# Pressure as a control on the lattice parameter c of Cs2CuSbF6 (P4/mmm)

At which pressure would the lattice parameter c of Cs2CuSbF6 (P4/mmm) come to 8.458 Å, within 0.060 Å? We answered this with PET-OMAD-S runs in UPET. Only the settings 0, 2.5, 5 and 10 GPa were accessible to the calculations.

The first run, at 5 GPa, gave 8.784 Å. 10 GPa came next and gave 8.470 Å. It was chosen because the value had been too high and pressure usually shortens the lattice parameters. This was within the tolerance, and the search ended after two runs.